Young's modulus among crystals of space group P-6m2

The question addressed here is which of 10 crystals of space group P-6m2 has a Young's modulus of 419 GPa, within 10 GPa. The Young's modulus is calculated for one candidate at a time with PET-OMAD-S in UPET.

The volumes per atom of the candidates are known from previous calculations and are given below.

| candidate | volume per atom (Å³) |
|---|---|
| Sc2Cd2P2C | 18.7 |
| WMo3N4 | 9.9 |
| TiRuWC | 12.4 |
| GaIr2Sn | 17.7 |
| VWC2 | 11.2 |
| TaNb4C5 | 11.3 |
| Nb4Se3S | 16.7 |
| LaRu3SiSb | 18.0 |
| TaMo4CN4 | 10.1 |
| Li7Zn | 17.6 |

Earlier results for crystals of space group P-6m2 show that those with a larger volume per atom mostly have a lower Young's modulus, and this tendency guides the choice of candidates. The initial candidate, Sc2Cd2P2C, gives a value of 106 GPa. Because this value is below the target, the next calculation concerns VWC2, whose volume per atom is smaller, at 11.2 Å³. It returns 303 GPa. The value lies below the target. The next candidate is therefore WMo3N4, with a smaller volume per atom of 9.9 Å³, and its calculation yields 497 GPa. The last two results, taken along a straight line, suggest a volume per atom near 10.4 Å³. Among those not yet calculated, TaMo4CN4 comes closest at 10.1 Å³. Its result is 417 GPa. The result matches the target of 419 GPa, so this crystal is the one sought, found after four runs.